The lattice parameter c of ZrTiGe2O6 (P4/mmm) is to reach 7.933 Å, within 0.006 Å, by a suitable choice of pressure. Calculations with PBE in GPAW 26.7.0 find it. The available settings are limited to 0, 2, 4, 6 and 8 GPa.

We begin at 0 GPa and obtain 7.966 Å.

Because pressure usually shortens the lattice parameters, a result that is too high calls for 2 GPa next. It gives 7.935 Å.

This matches 7.933 Å within the tolerance, which ends the search.